### Which strain along [010] under uniaxial stress gives ScTiN2 (Pmmn) the density I wanted

At what strain along [010] under uniaxial stress does ScTiN2 (Pmmn) reach a density of 4.765 g/cm³, within 0.006 g/cm³? I worked it out with PBE calculations in VASP 6.6.1. Runs are only possible at -2, -1, 0, +1 and +2 %, so I'll stick to those.

My first run was at 0 %, which gives 4.798 g/cm³.

The result so far is too high, and stretching a crystal usually lowers its density. That points to +1 %, and the run there gave 4.768 g/cm³.

This is close enough to 4.765 g/cm³, so no further runs were needed.